## Finding the biaxial strain in the (110) plane that gives GaInSe2 (I4/mcm) a target in-plane stress

Which biaxial strain in the (110) plane gives GaInSe2 (I4/mcm) an in-plane stress of -1.12 GPa, to within 0.10 GPa? Runs with r2SCAN in VASP 6.6.1 settle the question. You can run the calculation only at -1.5, -0.75, +0.75 and +1.5 %.

At +1.5 %, the first calculation yields 0.96 GPa. So far the result is too high. We know that more stretching needs more tensile stress. This tells us which side to search, and the next run uses -0.75 %, which gives -0.52 GPa. From a linear estimate, the target lies at about -1.66 %. You run the nearest setting, -1.5 %, which gives -1.07 GPa. With this result the search is complete.